Our task is to find the biaxial strain in the (110) plane that brings the minimum direct gap of CsBr (CsCl type) to 4.288 eV, within 0.010 eV. Each trial is a calculation with PBEsol, run in Quantum ESPRESSO. The available settings are limited to -2.4, -1.2, 0, +1.2 and +2.4 %. Other settings cannot be computed.

The first run, at 0 %, gives 4.437 eV. That is too high. One run does not show which way to go, so a second run follows at -2.4 %. It gives 4.491 eV. We moved in the wrong direction. So the next run goes to the other side, to +1.2 %, which gives 4.361 eV. A linear estimate from the last two runs puts the target at about +3.2 %. The closest setting we can use is +2.4 %, and it gives 4.287 eV. This is within the tolerance of the target, so the search ends after four runs.

For reference, all of these runs are collected in the table that follows. They appear in the order in which they were carried out.

```
strain (%)  minimum direct gap (eV)
0                             4.437
-2.4                          4.491
1.2                           4.361
2.4                           4.287
```